For ZrHfO4 (P-4m2), the biaxial strain in the (001) plane is sought that gives an in-plane stress of 10.2 GPa to within 1.0 GPa. Each setting is evaluated with SevenNet-0+D3(BJ) in SevenNet 0.13.0. Runs can be carried out at -2, -1, +1 and +2 %, and at no other settings.

The first run, at -2 %, gives -10.5 GPa. As the result is too low and more stretching needs more tensile stress, the search moves to +1 %. That run gives 5.3 GPa. Drawing a straight line through the two most recent results puts the target near +1.9 %. The closest setting that can be used, +2 %, yields 10.5 GPa. That value is acceptable, and the search is complete.